Searching crystals that contain gallium for a wanted band gap

Using LAK in VASP 6.6.1, we calculate the band gap of 14 crystals that contain gallium one by one until we find a band gap of 2.9 eV within 0.2 eV. Keep in mind that the geometries come from a PBEsol relaxation carried out beforehand.

The table lists the mean atomic mass of the candidates, which is known in advance.

| candidate | mean atomic mass (u) |
|---|---|
| AlGaAsN (Pmm2) | 46 |
| Ga2PN (Cm) | 46 |
| AlGaInN3 (P3m1) | 42 |
| Ga2InSb2P (Imm2) | 88 |
| ZnAlGa3CdO8 (R3m) | 39 |
| LaYGa2O6 (I-42m) | 46 |
| GaCuTe2 (I-42d) | 97 |
| Cs2KGaCl6 (F-43m) | 59 |
| ScGa2InO6 (P-3m1) | 40 |
| GaAlAs2 (R-3m) | 62 |
| Ga2Sb2Te4SeS (Imm2) | 100 |
| LuGa2InO6 (P-3m1) | 53 |
| Al2Ga3Sb5 (R3m) | 87 |
| MgScGaO4 (R3m) | 29 |

Previous results for crystals that contain gallium indicate that the band gap is mostly smaller when the mean atomic mass is higher. That helps us choose among the candidates.

For GaAlAs2, the first crystal we calculate, the band gap is 0.0 eV. The result is below target, so MgScGaO4, with a lower mean atomic mass of 29 u, is next. It gives 4.1 eV. A linear estimate from the last two points suggests a mean atomic mass near 39 u. The closest remaining candidate is ZnAlGa3CdO8, at 39 u, which gives 3.2 eV. A straight line through the last two results puts the target at a mean atomic mass of about 42 u. Of the crystals left, AlGaInN3 comes nearest (42 u), and it gives 1.5 eV. As the value falls short of the target, the next candidate is chosen with a lower mean atomic mass. This is ScGa2InO6 (40 u), which yields 3.0 eV. This crystal matches the target of 2.9 eV, and the search ends after five runs.